### A search among films that contain sodium for a given ionisation energy

To find a crystal among 14 films that contain sodium whose ionisation energy equals 4.72 eV within 0.10 eV, we calculated the ionisation energy candidate by candidate using PBEsol in GPAW 26.7.0. The following table gives, for each candidate, the band gap known from earlier calculations.

| candidate | crystal structure | film | band gap (eV) |
|---|---|---|---|
| BaNa2S2(11-20) | P-3m1 | 6.8 Å | 2.035 |
| NaSb(001) | P2_1/c | 11.0 Å | 0.815 |
| NaBF4(001) | Cmcm | 10.3 Å | 7.713 |
| NaLi2H3(10-10) | P-3m1 | 5.3 Å | 2.497 |
| Na3AlGeSe(010) | Ima2 | 13.8 Å | 0.481 |
| NaInSe2(11-20) | R-3m | 7.9 Å | 1.819 |
| Na2CdCl4(010) | Pbam | 17.7 Å | 3.799 |
| Na3YCl6(11-20) | R-3 | 14.1 Å | 4.551 |
| NaScO2(11-20) | R-3m | 4.7 Å | 2.534 |
| NaSc2AgO4(010) | C2/m | 8.0 Å | 2.614 |
| NaCo2AgO4(010) | C2/m | 5.7 Å | 0.198 |
| NaLiY2Se4(010) | C2/m | 4.1 Å | 2.734 |
| KNaZn2P2(11-20) | – | 8 Å, Na at the surface | 1.496 |
| Na2Ag3Cl5(010) | C2/m | 3.9 Å | 2.673 |

The choice of candidates was guided by earlier results for films that contain sodium, in which a larger band gap mostly goes together with a higher ionisation energy.

We began with NaScO2(11-20), for which the calculation yields 4.30 eV. The value falls short of the target, and we therefore selected NaLiY2Se4(010), whose band gap of 2.734 eV is larger. Its calculation gives 5.54 eV. The value exceeds the target, and we therefore selected NaSc2AgO4(010), whose band gap of 2.614 eV is smaller. Its calculation gives 4.78 eV. Its value matches the target of 4.72 eV within the tolerance, so this is the crystal that was sought.